The question here is at which pressure the maximum zone-centre phonon frequency without LO shift of TiAlCu2 (Heusler) reaches 321.0 cm⁻¹, within 5.0 cm⁻¹. I answer it with calculations using PET-OMAD-S in UPET. For reference, the settings that can be run are 0, 4, 8 and 16 GPa. Values in between cannot be computed directly.

At 0 GPa the result is 281.6 cm⁻¹. The value from the first run, taken at an end of the range, was too low. The settings left to try all lie on the same side of it. Of these, 4 GPa is next, with a result of 297.2 cm⁻¹. From the last two runs, a linear estimate gives 10.1 GPa. The closest setting available is 8 GPa, and it gives 311.7 cm⁻¹. The direction was right, the step too short. At 16 GPa the value is 337.9 cm⁻¹. The target of 321.0 cm⁻¹ sits between the results for 8 GPa and 16 GPa, two neighbouring settings, and neither result is close enough. So the search stops here without a match. The closest run is 8 GPa, which gives 311.7 cm⁻¹. A straight line between the two results would cross the target at about 10.8 GPa.